Crystals that contain zinc: selection by effective hole mass

Task: find which of 10 crystals that contain zinc has an effective hole mass of 1.3 mₑ, within 0.1 mₑ. The effective hole mass is calculated for one candidate at a time with r2SCAN in VASP. Starting point: minimum direct gap per candidate, from earlier calculations.

\begin{tabular}{lr}
\hline
candidate & minimum direct gap (eV) \\
\hline
Zn4SiGeO8 (P3m1) & 2.6 \\
CsLiZnF4 (P4/mmm) & 5.9 \\
ZnBe2F6 (C222) & 6.7 \\
Zn3CdHgSe5 (Imm2) & 0.9 \\
ZnTe (wurtzite) & 1.8 \\
HfZnN2 (I4\_1/amd) & 2.2 \\
Zn5HgTe6 (Pm) & 1.2 \\
Zn3Cd2SeS4 (R3m) & 1.7 \\
MgZnCdS3 (P3m1) & 2.3 \\
Mg4ZnHgO6 (P-3m1) & 1.5 \\
\hline
\end{tabular}

The choice of candidates follows a trend seen earlier for crystals that contain zinc. Where the minimum direct gap is larger, the effective hole mass is mostly larger as well. Zn5HgTe6 is calculated first and gives 0.2 mₑ. The value falls short of the target. Next is Zn4SiGeO8, which has a larger minimum direct gap (2.6 eV). Result: 1.3 mₑ. The value agrees with 1.3 mₑ within tolerance, which identifies this crystal as the one being searched for.